## Screening of crystals that contain scandium for a target band gap

Which of 11 crystals that contain scandium has a band gap of 2.958 eV within 0.200 eV? Candidates are calculated one after the other with r2SCAN in the unnamed code. Values of mean nearest-neighbour distance for each candidate, from earlier calculations, are listed below.

```
candidate    structure  mean nearest-neighbour distance (Å)
Sr2ScRuO6        Fm-3m                               2.1260
ScTlSe2           R-3m                               2.8699
Y2Sc4As3Te3        P-1                               2.8002
ScPO4         I4_1/amd                               1.6410
Mg2ScTaO6       P4/mmm                               2.0685
Y2ScGaN4            Pm                               2.0679
ScAlMgO4           R3m                               1.9266
Sc2GeTe4         I-4m2                               2.9062
Y7ScO12             Pm                               2.2316
LaScO3            C2/m                               2.1139
ScTaO4           P-4m2                               2.0100
```

Among crystals that contain scandium, a larger mean nearest-neighbour distance has mostly been found together with a smaller band gap in earlier results. This trend is used to select candidates.

For Mg2ScTaO6, the first candidate, the calculated band gap is 1.840 eV.

Below target. Next is ScAlMgO4, with a smaller mean nearest-neighbour distance (1.9266 Å). Result: 5.074 eV.

The linear estimate is a mean nearest-neighbour distance of about 2.0194 Å. Among the candidates not yet calculated, ScTaO4 is closest with 2.0100 Å. It gives 3.075 eV.

The result matches the target, which identifies this crystal as the one sought and ends the search.